**Finding the pressure that gives Re3O4 (R-3m) the wanted lattice parameter a**

This entry searches for the pressure at which the lattice parameter a of Re3O4 (R-3m) is 5.1206 Å, allowing 0.0030 Å. MACE-MPA-0 calculations in MACE supply the values. For reference, the settings that can be run are 0, 3, 6 and 9 GPa. Values in between cannot be computed directly.

The run at 0 GPa comes out at 5.1666 Å.

The value so far is too high. Since pressure usually shortens the lattice parameters, the next run moves to 6 GPa, which gives 5.1225 Å.

The result is within the tolerance, so no further runs are needed. The search took two runs in total.